### Locating a desired value of bulk modulus among crystals that contain mercury

To find which of 14 crystals that contain mercury reaches a bulk modulus of 14.48 GPa to within 2.00 GPa, candidates were calculated in turn using PET-OMAD-S as implemented in UPET 0.3.1. Values of the mean nearest-neighbour distance from earlier calculations are available for all candidates and are given in the table.

```json
[
  {"candidate": "CdHgP4", "structure": "F222", "mean nearest-neighbour distance (Å)": 2.333},
  {"candidate": "BeHgS2", "structure": "R3m", "mean nearest-neighbour distance (Å)": 2.189},
  {"candidate": "Mg2HgC3N6", "structure": "C2/m", "mean nearest-neighbour distance (Å)": 1.491},
  {"candidate": "ZnHg3Te4", "structure": "P-43m", "mean nearest-neighbour distance (Å)": 2.714},
  {"candidate": "Li2HgSnSe3S", "structure": "Cm", "mean nearest-neighbour distance (Å)": 2.462},
  {"candidate": "Hg2Pd", "structure": "P4/mmm", "mean nearest-neighbour distance (Å)": 2.768},
  {"candidate": "HgCdSe2", "structure": "R3m", "mean nearest-neighbour distance (Å)": 2.640},
  {"candidate": "Ba2Hg", "structure": "I4/mmm", "mean nearest-neighbour distance (Å)": 3.509},
  {"candidate": "Mg6HgTe7", "structure": "R3m", "mean nearest-neighbour distance (Å)": 2.790},
  {"candidate": "HgTe", "structure": "rock salt", "mean nearest-neighbour distance (Å)": 3.000},
  {"candidate": "MgCdHgSe3", "structure": "P3m1", "mean nearest-neighbour distance (Å)": 2.607},
  {"candidate": "Zn2HgSe3", "structure": "Imm2", "mean nearest-neighbour distance (Å)": 2.471},
  {"candidate": "Hg5Te4Se", "structure": "R3m", "mean nearest-neighbour distance (Å)": 2.771},
  {"candidate": "Zn3CdHgS5", "structure": "R3m", "mean nearest-neighbour distance (Å)": 2.370}
]
```

Among crystals that contain mercury, a larger mean nearest-neighbour distance has in earlier results mostly gone with a lower bulk modulus, which served as a guide in choosing the next candidate.

The first candidate is Mg6HgTe7, whose bulk modulus comes out as 40.14 GPa. Since the value exceeds the target, the next candidate is Ba2Hg, whose mean nearest-neighbour distance is larger at 3.509 Å. Its result is 15.74 GPa. This crystal is therefore the one that was sought, and the search ended there.